Mg2InAu (Pmm2): finding the biaxial strain in the (010) plane that gives the wanted strain normal to the plane

Goal: a strain normal to the plane of -1.4 % for Mg2InAu (Pmm2), within 0.1 %, by adjusting the biaxial strain in the (010) plane. Calculations: PBE, VASP. The only settings available for runs are -2, -1, +1 and +2 %.

I began with -2 % and got 1.5 %. The result so far is too high. Since a crystal that is stretched in a plane usually gets thinner across it, I moved to +1 %, which gives -0.7 %. A straight line through the last two runs reaches the target at about +2.0 %. The nearest setting available is +2 %, which gives -1.3 %. This meets the target of -1.4 % within the tolerance, and I stopped after three runs.